This search uses PBE in VASP to find the pressure at which BaTiO3 (P4mm) reaches a lattice parameter a of 3.9656 Å within 0.0020 Å. The calculations can only be run at the following settings: 0, 2.5, 5 and 7.5 GPa.

The first run, at 0 GPa, gives 3.9964 Å. The result so far is too high. Since pressure usually shortens the lattice parameters, the next setting should lie on the side that corrects this, so we ran 5 GPa, which gave 3.9783 Å. Assuming the result changes linearly through the last two runs, the target lies at about 8.5 GPa. Using the nearest possible setting, 7.5 GPa, we obtain 3.9662 Å. That is close enough to the target of 3.9656 Å, and no further runs were needed. In total the search took three runs.